Which of the 13 crystals of four elements reaches a maximum zone-centre phonon frequency without LO shift of 413.64 cm⁻¹, within 30.00 cm⁻¹? To answer this, PET-OMat-S+D3(BJ) calculations in UPET 0.3.1 are run for one candidate at a time.

Each candidate's mean nearest-neighbour distance, known from earlier calculations, appears in the following table.

| candidate | mean nearest-neighbour distance (Å) |
|---|---|
| In4Bi2Te8Se (Cm) | 2.9317 |
| MgZn2SeS2 (P3m1) | 2.3619 |
| Ga2AgSbS5 (P3m1) | 2.3928 |
| AlGa2In3Sb6 (P3m1) | 2.7181 |
| Li2WSnO6 (R3) | 1.9509 |
| LuCuPI (P3m1) | 2.4155 |
| K3Cr2CuO8 (P-3m1) | 1.9207 |
| ZnCdNCl (P3m1) | 2.1174 |
| ZnBe3Te2S2 (R3m) | 2.2548 |
| ZnCdHgSe3 (P3m1) | 2.5572 |
| ZnCdSeS (P3m1) | 2.4136 |
| BiSbTe2Se (C2/m) | 2.9877 |
| ZrSnN2Cl2 (C2/m) | 2.3123 |

Earlier results for crystals of four elements show that those with a larger mean nearest-neighbour distance mostly have a lower maximum zone-centre phonon frequency without LO shift, and this guides the choice. For ZrSnN2Cl2, the first candidate, the maximum zone-centre phonon frequency without LO shift comes out as 662.48 cm⁻¹. This is too high, so a crystal with a larger mean nearest-neighbour distance is next: ZnCdHgSe3, with 2.5572 Å. It gives 221.74 cm⁻¹. Linear estimation from the last two results suggests a mean nearest-neighbour distance of about 2.4506 Å. With 2.4155 Å, LuCuPI is the nearest candidate left. It yields 382.83 cm⁻¹. The last two results, joined by a straight line, point to a mean nearest-neighbour distance near 2.3884 Å. Next is Ga2AgSbS5, whose mean nearest-neighbour distance of 2.3928 Å is closest, and it gives 409.41 cm⁻¹. This crystal is the one the search was looking for, found after four runs.